In this exercise, the biaxial strain in the (001) plane is varied until the minimum direct gap of Cs2CdPbCl6 (P4/mmm) lies within 0.01 eV of 3.08 eV. The minimum direct gap is calculated with HSE06@PBE in GPAW 26.7.0. The crystal structures were relaxed beforehand with PBEsol, a different method from the one used for these values. You may choose from -0.5, 0, +0.5 and +1 %, and no other settings are possible.

A first calculation at −0.5 % yields 2.99 eV. Since the starting setting was an extreme one and its result came out too low, the search can only move in one direction. Trying 0 % gives 3.04 eV.

Taking a straight line through the last two points, the target falls at about +0.40 %. Running at the nearest setting, +0.5 %, gives 3.08 eV. Since this is within the tolerance, no further runs are needed. In total the search took three runs.